The goal is the biaxial strain in the (001) plane at which BiVO4 (I4_1/amd) has a minimum direct gap of 2.46 eV, to within 0.02 eV. Runs use PBE in GPAW. Settings available for runs: -2.4, -1.2, 0, +1.2 and +2.4 %. Intermediate values are not covered.

Starting at 0 %, the result is 2.58 eV.
The value is too high. With a single point the direction is unclear, so we try -1.2 %, which gives 2.47 eV.
That is close enough to the target of 2.46 eV, and no further runs are needed.